Among 11 crystals of four elements, the search looks for a band gap of 3.924 eV, within 0.100 eV. Each candidate is calculated in turn with r2SCAN in the unnamed plane-wave code.

The table lists the formation energy of every candidate, taken from earlier calculations.

```
candidate           formation energy (eV/atom)
BaZr2PbO6 (Pmm2)                       -3.1493
KLaSn2Se6 (P4/mmm)                     -0.8956
TiZnCu2S4 (I-4)                        -0.9252
Mg2GaAgS4 (I-42m)                      -1.1630
Ge3SnPb3C (Amm2)                        0.5830
CdCu2SnSe4 (I-42m)                     -0.4519
Nb2W2CN (P4mm)                         -0.6167
TaCu3SeS3 (R3m)                        -0.7081
La3Ge2N3O4 (I-4m2)                     -1.9939
AlGa3Te2S4 (Cm)                        -0.7983
BaCaTi2O6 (P4/mmm)                     -3.3929
```

The choice is guided by earlier results for crystals of four elements: where the formation energy is higher, the band gap is mostly smaller.

First: CdCu2SnSe4, with a band gap of 0.000 eV. To bring the value up, BaZr2PbO6 follows, whose formation energy of -3.1493 eV/atom is lower. Result: 3.907 eV. That matches the target of 3.924 eV, so this is the crystal sought. The search ends after two runs.